Our goal is a crystal with a minimum direct gap of 0.857 eV, within 0.100 eV, among 9 crystals that contain aluminium. With DD-r2SCANH in the unnamed plane-wave code, we calculate one candidate at a time until we find one. All calculations start from structures that were relaxed with r2SCAN in a previous step. We can use the mean atomic mass, which is already known for all candidates, and which the table below lists.

```
candidate,structure,mean atomic mass (u)
Al2Ga3As5,R3m,63.8
AlGa4As5,R3m,68.0
Al2In3As5,R3m,77.3
AlGa4N5,I-4m2,37.6
Al2Ga3N5,R3m,33.3
AlGa4Sb5,I-4m2,91.5
AlGa4P5,I-4m2,46.1
Al2In3Sb5,R3m,100.7
AlGa2InAs4,Amm2,72.6
```

The choice of candidates is guided by earlier results for crystals that contain aluminium, in which a higher mean atomic mass mostly comes with a smaller minimum direct gap.

We start with AlGa4As5, whose minimum direct gap comes out as 1.578 eV.

Too high. A crystal with a higher mean atomic mass should bring us closer, so we try Al2In3As5 with 77.3 u, which gives 1.141 eV.

Since we are above the target, the next candidate should have a higher mean atomic mass. We choose AlGa4Sb5, whose mean atomic mass is 91.5 u, and get 0.905 eV.

That makes this crystal the one sought, and no further candidates need to be checked.